**Searching crystals that contain manganese for a wanted band gap**

The goal here is to find, among 12 crystals that contain manganese, one with a band gap of 1.3 eV, within 0.1 eV. Candidates were calculated one after another with PBEsol+DMFT in w2dynamics 1.1.5 on the bands of Quantum ESPRESSO 7.5. Be aware that the structures were not relaxed with the same method. The relaxation was done earlier with HSE06. The DMFT results are for the paramagnetic state at 600 K. The candidates are listed below together with their mean atomic mass, which was already available.

```
candidate	mean atomic mass (u)
SrMnWO6 (P312)	47
MnZnF6 (Fm-3m)	29
MnCu2SiS4 (Pmn2_1)	42
MnCd3Te4 (P-43m)	113
MgMnCu4Si2S8 (Pm)	40
ZrMnIrSi (F-43m)	92
MnSnO3 (R-3)	44
SrMnSO6 (P312)	30
MnCuAgSiTe4 (I-4)	96
BaMnF6 (Fm-3m)	38
Mn3CdTe4 (P-43m)	98
MnWO4 (P2/c)	50
```

The choice is guided by earlier results for crystals that contain manganese. In these, crystals with a higher mean atomic mass mostly have a smaller band gap.

Starting with BaMnF6, the calculated band gap is 3.8 eV. Since the value is too high, the next candidate should have a higher mean atomic mass. That is MnCd3Te4, at 113 u, and it yields 1.3 eV. This crystal meets the target of 1.3 eV and is the one we wanted. The search took two runs.